# Search for a prescribed minimum direct gap among films that contain antimony

Which of 10 films that contain antimony has a minimum direct gap of 1.546 eV, within 0.070 eV? We calculate the minimum direct gap one candidate at a time with PBEsol in Quantum ESPRESSO 7.5.

Earlier calculations give the mean nearest-neighbour distance of each candidate:

| candidate | crystal structure | film | mean nearest-neighbour distance (Å) |
|---|---|---|---|
| KSbO2(001) | C2/c | 4.6 Å | 2.1122 |
| SrSb2O6(10-11) | P-31m | 7.0 Å | 2.0162 |
| Ca2SbCl(11-20) | P3m1 | 6.9 Å | 2.7941 |
| SrCuSb(11-20) | P6_3/mmc | 8.9 Å | 2.7269 |
| Sr4Sb2O(100) | I4/mmm | 9.9 Å | 2.8135 |
| KHgSb(11-20) | P6_3/mmc | 9.6 Å | 2.9362 |
| InSb(110) | zinc blende | 9.2 Å | 2.8106 |
| CaZrNi2Sb2(11-20) | R3m | 4.3 Å | 2.4818 |
| Al2SbAs(110) | – | 8 Å, Sb at the surface | 2.4783 |
| In2SbAs(010) | Cm | 6.7 Å | 2.6795 |

Among films that contain antimony, a larger mean nearest-neighbour distance has mostly gone with a smaller minimum direct gap in earlier results, and this guides the search.

For CaZrNi2Sb2(11-20), the first candidate, the minimum direct gap is 0.403 eV. To raise the result, the next candidate has a smaller mean nearest-neighbour distance: SrSb2O6(10-11) at 2.0162 Å, yielding 2.290 eV. Joining the last two results by a straight line gives a mean nearest-neighbour distance of about 2.1998 Å for the target. KSbO2(001), with 2.1122 Å, is nearest and gives 2.257 eV. The result exceeds the target. Next is Al2SbAs(110), with a larger mean nearest-neighbour distance of 2.4783 Å, which yields 0.886 eV. No untried candidate has a mean nearest-neighbour distance between 2.1122 Å and 2.4783 Å, the interval implied by the results so far and by the rule guiding the search. The search therefore ends without a match. The closest result is 0.886 eV, for Al2SbAs(110).